We wanted to find the strain along [001] under uniaxial stress at which GaSb (zinc blende) had a volume per atom of 29.692 Å³, give or take 0.020 Å³. For that we ran PBE+D3(BJ) in SIESTA 5.4.2. Only the settings 0, +1, +2 and +3 % are admissible for the calculations.

We opened with a run at 0 %. It returned 29.360 Å³. Since stretching a crystal usually gives it more volume, and our value was too low, we went to +1 % next. It came out at 29.467 Å³.

We drew a straight line through the last two points, which hit the target near +3.1 %. We ran at +3 %, the closest setting we had, and got 29.701 Å³. This result was close enough to the target of 29.692 Å³, and the search ended after three runs.